Let me now determine at which biaxial strain in the (0001) plane the volume per atom of Ni4Si3Ge (R3) equals 11.278 Å³ to within 0.020 Å³. I calculate it with r2SCAN, running the unnamed code. Runs are possible at -3.6, -2.4, -1.2 and 0 %, and at no other settings.

My first calculation is at 0 %. It gives 11.533 Å³.

Since the value is too high and stretching a crystal usually gives it more volume, I shift to -1.2 %. The result there is 11.407 Å³.

If the value changed linearly, the target would be reached at about -2.4 %. The closest available setting is -2.4 %. It gives 11.282 Å³.

This is close enough to the target of 11.278 Å³, and the search ends after three runs.